### Screening crystals that contain tin for a specified maximum zone-centre phonon frequency without LO shift

Which of 11 crystals that contain tin has a maximum zone-centre phonon frequency without LO shift of 158.8 cm⁻¹, within 10.0 cm⁻¹? To find out, the maximum zone-centre phonon frequency without LO shift was calculated for one candidate after another with PBE+D3(BJ) in VASP 6.6.1. Earlier calculations give the bulk modulus for every candidate, as shown in the following table.

| candidate | structure | bulk modulus (GPa) |
|---|---|---|
| SnBi2Sb2Te7 | P-3m1 | 41.2 |
| ZnSnBr6 | R3 | 15.1 |
| PtSnS4 | P3m1 | 44.0 |
| MgSnO2 | I4mm | 67.8 |
| HgSnSe2 | Cm | 29.9 |
| SnS2 | Fd-3m | 42.2 |
| SnSeS | P2/m | 34.4 |
| Sn2I3Br | P3m1 | 14.1 |
| ZnCd2SnO4 | Amm2 | 89.5 |
| HfSn3Se6S2 | P3m1 | 35.0 |
| CuSnO2 | I4mm | 87.6 |

In earlier results for crystals that contain tin, the bulk modulus and the maximum zone-centre phonon frequency without LO shift mostly rise together, with a higher bulk modulus going with a higher maximum zone-centre phonon frequency without LO shift, and this guided the choice.

First, HgSnSe2 was calculated, and the result is 207.1 cm⁻¹.

The value is above the target, so the next candidate has a lower bulk modulus. This is ZnSnBr6 (15.1 GPa), which gives 216.3 cm⁻¹.

ZnSnBr6 gives a result further from the target, which goes against the rule of thumb and shows that the bulk modulus is not all that counts. The search continues below. Since the result is too high, I moved to Sn2I3Br, whose bulk modulus is lower at 14.1 GPa, and this gives 153.4 cm⁻¹.

This lies close enough to the target of 158.8 cm⁻¹, so the search ended with this crystal after three runs.